## Finding a crystal with a given Young's modulus among crystals of space group P3m1 that contain sulfur

The aim of this search is to find which of 14 crystals of space group P3m1 that contain sulfur has a Young's modulus of 76 GPa, within 2 GPa. The Young's modulus is calculated with PET-OMat-S in UPET 0.3.1 for one candidate at a time.

The mean nearest-neighbour distance of each candidate, known from earlier calculations, is listed in the table below.

| candidate | mean nearest-neighbour distance (Å) |
|---|---|
| Mg2Hg4Te3S3 | 2.654 |
| Zn2HgTe2S | 2.566 |
| Be3Cd3TeS5 | 2.292 |
| Be2HgTe2S | 2.363 |
| Hg4Te2SeS | 2.728 |
| Mg2Zn4Te3S3 | 2.462 |
| Hg6Te3Se2S | 2.740 |
| Zn4Hg2SeS5 | 2.415 |
| Zn2SeS | 2.393 |
| Mg3Cd3TeS5 | 2.526 |
| Zn4Be4SeS7 | 2.203 |
| Mg2Cd4Te3S3 | 2.635 |
| Mg3TeSeS | 2.569 |
| Mg3Zn2CdS6 | 2.421 |

For crystals of space group P3m1 that contain sulfur, it is known from earlier results that the mean nearest-neighbour distance and the Young's modulus mostly move in opposite directions: those with a larger mean nearest-neighbour distance tend to have a lower Young's modulus. This served as a guide in choosing. Starting with Hg6Te3Se2S, the calculated Young's modulus is 36 GPa. Since the result lies below the target, the next candidate should have a smaller mean nearest-neighbour distance. This is Zn2SeS, with 2.393 Å, and its calculation gives 76 GPa. This meets the target: Zn2SeS has a value of 76 GPa, close enough to 76 GPa, found after two runs.